### The shear modulus of crystals that contain tin: a screening

Calculations with PET-MAD-S 1.6 in UPET, one candidate at a time, should find which of 10 crystals that contain tin has a shear modulus of 37.33 GPa within 1.00 GPa.

Earlier calculations provide the following values of the volume per atom for the candidates.

| candidate | structure | volume per atom (Å³) |
|---|---|---|
| CuPdSn2 | R3 | 19.5 |
| Ge5SnTe6 | Pm | 28.9 |
| GeSn2C | Pmn2_1 | 21.5 |
| Si5GeSn2 | Cm | 23.8 |
| Si8GeSnC10 | Pm | 11.1 |
| GeSn3C2 | P3m1 | 19.6 |
| NbSiGe2Sn2C2 | P3m1 | 19.0 |
| Hf2GeSnC2 | Imm2 | 19.1 |
| KSnBi | P6_3mc | 38.5 |
| GeSn6Pb9 | R3m | 38.0 |

Earlier results for crystals that contain tin show that those with a larger volume per atom mostly have a lower shear modulus, and this guides the choice of the next candidate.

A first calculation for CuPdSn2 yields 24.03 GPa.

This is too low, so the next candidate has a smaller volume per atom: NbSiGe2Sn2C2, with 19.0 Å³. It gives 39.33 GPa.

This is too high, so the next candidate has a larger volume per atom: Hf2GeSnC2, with 19.1 Å³. It gives 37.26 GPa.

With this result, the search has found the crystal it needs.